### Determination of the volume per atom that gives B (Pm-3m) a specified pressure

The aim is to determine at which volume per atom the pressure of B (Pm-3m) reaches 0.2 GPa, within 2.0 GPa. This is addressed with calculations at the LDA level in VASP. Calculations are available only at 5.954, 6.213, 6.471, 6.7, 6.989 and 7.248 Å³.

Starting at 6.213 Å³, the calculation gives 11.6 GPa. The value obtained so far is too high. Since a smaller volume means a higher pressure, the next setting is 6.7 Å³, which gives -7.1 GPa.

The last two results, joined by a straight line, point to about 6.51 Å³. The nearest available setting is used, at 6.471 Å³, and gives 0.3 GPa. This lies within the tolerance, and no further runs are required.

For reference, all runs are collected in the table below in chronological order.

\begin{tabular}{lr}
\hline
volume per atom (Å³) & pressure (GPa) \\
\hline
6.213 & 11.6 \\
6.7 & -7.1 \\
6.471 & 0.3 \\
\hline
\end{tabular}